The aim is to find, among 9 crystals of space group R3m, one with a band gap of 0.423 eV, to within 0.070 eV. Candidates are calculated one after another with PBE+U, using Quantum ESPRESSO. Structural relaxation was done first, with PBE, and the calculations here were run on the resulting structures.

For every candidate the mean atomic mass is known in advance. It is given in the table below.

| candidate | mean atomic mass (u) |
|---|---|
| Zn4TeSeS2 | 66.5 |
| Hg4TeSeS2 | 134.1 |
| TiSnPb2O6 | 67.7 |
| Hg2TeSe | 151.9 |
| MgZn3HgS5 | 58.1 |
| Zn2TeSe | 84.3 |
| Cd2TeSe | 107.8 |
| Mg2ZnGeO4 | 31.3 |
| MgZn3HgTe5 | 105.9 |

In previous results for crystals of space group R3m, the band gap is mostly smaller when the mean atomic mass is higher. That trend guides which candidate to try.

First calculated: Zn2TeSe, giving 0.528 eV. Since the value lies above the target, we take Cd2TeSe, whose mean atomic mass is higher at 107.8 u. Its result is 0.153 eV. Below the target. Next is MgZn3HgTe5, with a mean atomic mass of 105.9 u, which is lower. The calculation gives 0.390 eV. So this crystal meets the target 0.423 eV, and no further candidates need to be checked.